**Dependence of the work function of ZrSnSe4 (single layer) on biaxial strain in its plane**

The biaxial strain in its plane at which the work function of ZrSnSe4 (single layer) reaches 5.713 eV, within 0.010 eV, is determined from revPBE calculations performed with GPAW. No settings other than -1.5, -0.75, 0, +0.75 and +1.5 % were available for the calculations.

An initial run at +1.5 % yields 5.955 eV. The value from the first run at an extreme setting was found to be too high, which left settings on one side only. +0.75 % was taken next and gave 5.900 eV.

A straight line through the last two runs reaches the target at about -1.80 %. The nearest available setting, -1.5 %, gives 5.716 eV. The target of 5.713 eV is thus met within the tolerance, and no further runs were required.